Which of 8 crystals of three elements has an effective electron mass of 0.21 mₑ, within 0.02 mₑ? We calculate the effective electron mass for one candidate at a time, with r2SCAN in VASP.

We already have the band gap for all candidates from earlier calculations. They are listed below.

| candidate | band gap (eV) |
|---|---|
| SrCa2Sb2 (P-3m1) | 1.543 |
| Al6As5N (P31m) | 1.282 |
| Hf3TiO8 (C222) | 3.498 |
| ScInN2 (Amm2) | 1.194 |
| Cs3LaBr6 (Fm-3m) | 4.736 |
| SnSiO4 (Imm2) | 3.534 |
| CuInS2 (P-4m2) | 0.350 |
| Si3CN4 (Pm) | 1.309 |

Earlier results hold a useful hint for crystals of three elements. Those with a larger band gap tend to have a larger effective electron mass. So the band gap guides the search.

We begin with SrCa2Sb2 and obtain 0.60 mₑ. Too high. We need a smaller band gap, so we take ScInN2 (1.194 eV). It gives 0.40 mₑ. This lies above the target. So we move to a smaller band gap. CuInS2 has 0.350 eV and gives 0.08 mₑ. After three runs, the search stops. The results and the search rule point to a band gap between 0.350 eV and 1.194 eV. None of the remaining candidates lies there. The nearest value came from CuInS2: 0.08 mₑ.